### Locating the target lattice parameter a in a screen of crystals with the zinc-blende structure

We look for a crystal among 13 crystals with the zinc-blende structure with a lattice parameter a of 6.61 Å, to within 0.08 Å. Each run covers one candidate, with PBE in the unnamed code.

Each candidate's mean atomic mass is known beforehand:

| candidate | mean atomic mass (u) |
|---|---|
| InP | 73 |
| ZnSe | 72 |
| InN | 64 |
| BiB | 110 |
| AgF | 63 |
| TlBr | 142 |
| CdTe | 120 |
| CdS | 72 |
| YP | 60 |
| NaCl | 29 |
| BiAs | 142 |
| BeS | 21 |
| BaS | 85 |

Earlier results for crystals with the zinc-blende structure show that those with a higher mean atomic mass mostly have a larger lattice parameter a. This guides the choice.

Starting with ZnSe, we obtain a lattice parameter a of 5.73 Å. This is too low, so next is a crystal with a higher mean atomic mass: CdTe, with 120 u. It gives 6.62 Å. That matches the target of 6.61 Å, so this crystal is the one sought. The search ends after two runs.